This search looked for a crystal among 10 crystals that contain phosphorus with an elastic constant C13 of 10.00 GPa, within 2.00 GPa. The elastic constant C13 was computed one candidate at a time, with MACE-MPA-0 in MACE.

From earlier calculations, the volume per atom of every candidate was already known. These values are listed below.

```
candidate    structure  volume per atom (Å³)
Ga2InB2P5        I-4m2                17.617
SrIn2SbP        P6_3mc                30.966
In4As3P          I-42m                28.818
LuYBiP             R3m                25.901
TaPO5           P4/nmm                12.248
InB2PN2           P3m1                10.936
Al5As4P          I-4m2                22.812
K5Sr2P3           Fmmm                33.004
Al2In5As5P2        R3m                26.881
CsV2P2          I4/mmm                22.418
```

Among crystals that contain phosphorus, a larger volume per atom had mostly come with a lower elastic constant C13 in earlier results, so this trend was followed when picking candidates.

First, CsV2P2 was calculated, giving an elastic constant C13 of 37.71 GPa.

This was too high, so a crystal with a larger volume per atom was chosen next: K5Sr2P3, whose volume per atom was 33.004 Å³. It gave 11.04 GPa.

Since this was close enough to 10.00 GPa, this crystal was the one looked for and the search ended after two runs.